### Adjusting biaxial strain in the (10-10) plane to set the volume per atom of Ti4AlCdC2 (P-6m2)

Calculations with PBEsol in VASP were used to find the biaxial strain in the (10-10) plane that brings the volume per atom of Ti4AlCdC2 (P-6m2) to 13.92 Å³ within 0.03 Å³. Within this data set, the setting takes the values -1.6, -0.8, 0, +0.8 and +1.6 % only.

Starting at 0 %, the calculation gives 14.10 Å³. The value obtained so far is too high, and stretching a crystal usually gives it more volume. The search therefore moved to -1.6 %, where the result is 13.76 Å³. From a straight line through the previous two runs, the target is expected at about -0.85 %. The next run was therefore made at -0.8 % and gives 13.93 Å³. This meets the target within the tolerance, so the search terminates.